We want to find the biaxial strain in the (001) plane at which BaSe (rock salt) has a volume per atom of 34.469 Å³, give or take 0.100 Å³. To get there we run SevenNet-0+D3(BJ) calculations in SevenNet 0.13.0. The list of possible settings is short: -2, -1, 0, +1 and +2 %. Nothing outside that list can be run.

First we try 0 %. The result is 35.646 Å³. The value so far is too high. We know that stretching a crystal usually gives it more volume, so the next setting should be on the side this points to. That is -2 %, and it gives 34.529 Å³. That falls within the tolerance, so we are done.